At which biaxial strain in the plane normal to [001] does the shortest interatomic distance of AgInTe2 (chalcopyrite) reach 2.821 Å, within 0.003 Å? This section answers the question with PBE calculations in the unnamed plane-wave code. Calculations are available only at -3.82, -2.8, -1.49, 0, +0.84 and +2.41 %.

Beginning at 0 %, the calculation returns 2.814 Å. So far the value is too low. It is known that stretching a crystal usually moves its atoms apart. The next run accordingly used +2.41 % and obtained 2.837 Å. A straight line through the previous two results crosses the target at about +0.73 %. Taking the nearest available setting, +0.84 %, yields 2.821 Å. The value falls within the tolerance, which ends the search after three runs.

The table that follows gives each run from the preceding description in chronological order.

| strain (%) | shortest distance (Å) |
|---|---|
| 0 | 2.814 |
| 2.41 | 2.837 |
| 0.84 | 2.821 |